At which share of Si replaced by Ge does SiC (single layer) have a lattice parameter a of 3.1577 Å, within 0.0080 Å? We answer this question with PBE calculations in GPAW. For this question, the available settings are 0, 25, 50, 75 and 100 %, and we cannot compute any values in between.

The search starts at 0 %, where the result is 3.1025 Å.

I start at one end of the range, and the result falls short. This leaves settings on one side only. With 50 %, the value becomes 3.1782 Å.

A straight line through the last two runs reaches the target at about 36 %. The nearest available setting is 25 %, which gives 3.1406 Å.

Settings 25 % and 50 % sit next to each other, and their results enclose 3.1577 Å. Neither one is close enough, so the search ends without a match. The nearest result comes from 25 % (3.1406 Å). Interpolating linearly between them gives about 36 %.